This search determines the biaxial strain in the (001) plane that gives Ta2O5 (Cmmm) a density of 7.385 g/cm³ within 0.020 g/cm³. Each run is an r2SCAN calculation in the unnamed code. No runs can be made at settings other than 0, +0.75, +1.5 and +2.25 %.

A first run at 0 % yields 7.605 g/cm³. So far the result is too high. It is known that stretching a crystal usually lowers its density. This points to +1.5 % as the next setting, and it gives 7.394 g/cm³. This run is within the tolerance. No further settings are tried.